**Screening crystals that contain indium by transverse speed of sound**

Among 10 crystals that contain indium, I search for a transverse speed of sound of 2.18 km/s within 0.03 km/s, using r2SCAN+D3(BJ) in GPAW for one candidate after another. For all candidates, the mean atomic mass is known in advance:

| candidate | mean atomic mass (u) |
|---|---|
| InP (wurtzite) | 72.9 |
| GaIn3P4 (Amm2) | 67.3 |
| AlIn3As4 (Pmm2) | 83.9 |
| GaIn3Sb4 (Amm2) | 112.7 |
| AlGaInAs3 (P3m1) | 72.7 |
| AlGaInP3 (P3m1) | 50.7 |
| InP (zinc blende) | 72.9 |
| LiInTe2 (I-42d) | 94.2 |
| LiInS2 (I-42d) | 46.5 |
| GaIn3Sb2P2 (Amm2) | 90.0 |

For crystals that contain indium, a higher mean atomic mass has mostly gone with a lower transverse speed of sound in earlier results, and this guided my choice.

1. I start with InP (zinc blende), whose transverse speed of sound comes out at 2.70 km/s.
2. The result is too high. I move to a higher mean atomic mass and try LiInTe2 (94.2 u), which gives 1.57 km/s.
3. A linear estimate gives a mean atomic mass of about 82.7 u. The nearest remaining candidate is AlIn3As4 with 83.9 u, and its result is 2.50 km/s.
4. A linear estimate from the last two results points to a mean atomic mass near 87.4 u. The closest remaining candidate is GaIn3Sb2P2, at 90.0 u, which gives 2.34 km/s.

I am ending the search without a match. From the results so far and the rule that guided the search, the crystal I want should have a mean atomic mass between 90.0 u and 94.2 u, but none of the untried candidates falls in that range. The closest result was that of GaIn3Sb2P2, at 2.34 km/s.